Which of 12 crystals that contain sulfur reaches a mean nearest-neighbour distance of 1.9152 Å within 0.0200 Å? We answer this by calculating each candidate in turn with LDA in CP2K. The following table lists the mean atomic mass, known beforehand for every candidate.

| candidate | structure | mean atomic mass (u) |
|---|---|---|
| CoHS2 | Cmcm | 31 |
| Zr2Se3S | Cm | 75 |
| Bi2Sb6Te6SeS5 | Pm | 108 |
| TiSnS4 | P-3m1 | 49 |
| Hg5TeSe2S2 | Imm2 | 135 |
| Cd8Te2Se3S3 | P4mm | 93 |
| Bi2Se2S | R-3m | 122 |
| MgZn2CdS4 | P3m1 | 49 |
| GePbS3 | Cm | 75 |
| MgIn4CuS8 | F-43m | 57 |
| YGeSbS4 | I-4m2 | 59 |
| GeSO | P4/nmm | 40 |

The choice follows a trend in earlier results for crystals that contain sulfur: a higher mean atomic mass usually comes with a larger mean nearest-neighbour distance.

The first candidate is Bi2Sb6Te6SeS5, and its mean nearest-neighbour distance comes out as 2.8631 Å.

Too high. The next candidate, CoHS2, has a lower mean atomic mass (31 u) and yields 1.9087 Å.

This crystal is the one the search looks for, so it ends here.